# Which of the sheets that contain yttrium has the wanted electron affinity?

Out of 9 sheets that contain yttrium, we wanted the one whose electron affinity is 4.97 eV, give or take 0.07 eV. Each candidate was calculated in turn with PBE+D3(BJ), using VASP 6.6.1. Here is the band gap of each candidate, taken from earlier calculations:

```
candidate,form,band gap (eV)
Y2Se3,single layer,2.01
YCl3,2 layers,4.82
LuYCl6,single layer,5.12
YIO,3 layers,3.45
Y2Te2Se,"parallel, Te over Te",0.67
YScCl6,single layer,4.16
YBiI6,2 layers,2.97
GdYBr6,2 layers,2.28
YBr3,3 layers,3.75
```

Earlier results for sheets that contain yttrium show that those with a larger band gap mostly have a smaller electron affinity. That gives a sensible way to choose which candidate to try.

1. The search begins with YBiI6. Its electron affinity is 3.47 eV.
2. This is less than the target, which points toward a smaller band gap. Y2Te2Se, with 0.67 eV, gives 4.99 eV.

This is close enough to the target of 4.97 eV, so the search ends here, after two runs.